Goal: among 11 crystals that contain nitrogen, one with an effective electron mass of 0.093 mₑ, within 0.020 mₑ. I run MS2 in VASP on the candidates one after the other.

Listing the band gap of each candidate, taken from calculations done before:

```json
[
  {"candidate": "SiSn5N8", "structure": "Pm", "band gap (eV)": 0.70},
  {"candidate": "ScN", "structure": "P6_3/mmc", "band gap (eV)": 0.77},
  {"candidate": "YScInN3", "structure": "Imm2", "band gap (eV)": 1.44},
  {"candidate": "Sn3N4", "structure": "P6_3/m", "band gap (eV)": 0.30},
  {"candidate": "AlB2N3", "structure": "I-4m2", "band gap (eV)": 3.62},
  {"candidate": "Mg2CdN2", "structure": "P-3m1", "band gap (eV)": 0.54},
  {"candidate": "Sc3AlInN5", "structure": "Cm", "band gap (eV)": 1.48},
  {"candidate": "MgGeN2", "structure": "P3m1", "band gap (eV)": 0.33},
  {"candidate": "Sc2InN3", "structure": "P-3m1", "band gap (eV)": 1.35},
  {"candidate": "CaMg2N2", "structure": "P-3m1", "band gap (eV)": 2.41},
  {"candidate": "AlN", "structure": "wurtzite", "band gap (eV)": 4.65}
]
```

Earlier results for crystals that contain nitrogen show that those with a larger band gap mostly have a larger effective electron mass. I use this to choose the next candidate.

The first candidate is MgGeN2, and its effective electron mass comes out as 0.119 mₑ. That is too high, so next is a crystal with a smaller band gap: Sn3N4, at 0.30 eV. It gives 0.080 mₑ. Good enough: this crystal meets the target, and it took two runs.